Our target is a volume per atom of 16.695 Å³ for Ta2WMo2 (C2/m), within 0.010 Å³, and the setting to vary is the biaxial strain in the (001) plane. Each run is an EAM calculation in LAMMPS. The calculations can only be run at a fixed set of settings, however: 0, +0.5, +1 and +1.5 %.

The opening run is made at 0 % and returns 16.505 Å³.

So far the value is too low. Since stretching a crystal usually gives it more volume, the next setting to try is +0.5 %, which gives 16.600 Å³.

Drawing a straight line through the two most recent results puts the target near +1.00 %. We run at +1 %, the closest setting on offer, and get 16.698 Å³.

The result is within the tolerance, so the search finishes after three runs.